Adjustment of pressure to reach a set Fermi velocity for Ga2TeS (P4/mmm)

Calculations with PBEsol in SIESTA 5.4.2 were used to find at which pressure the Fermi velocity of Ga2TeS (P4/mmm) came to 9.419 ×10⁵ m/s, within 0.020 ×10⁵ m/s. The available settings were limited to 0, 1, 2 and 4 GPa, and no runs were made at other values.

A first calculation at 0 GPa yielded 9.351 ×10⁵ m/s. The value from the first run was too low, and that run had already used a setting at the limit of the range. This left settings on one side only. The run with 2 GPa gave 9.589 ×10⁵ m/s. A straight line through the last two runs reached the target at about 0.6 GPa. The nearest available setting, 1 GPa, gave 9.469 ×10⁵ m/s. Neither 0 GPa nor 1 GPa gave a result within the tolerance, although the two settings were neighbours and their results enclosed the target of 9.419 ×10⁵ m/s. Of the two, 1 GPa was closer, with 9.469 ×10⁵ m/s. The target would have been reached at about 0.6 GPa on a straight line between them.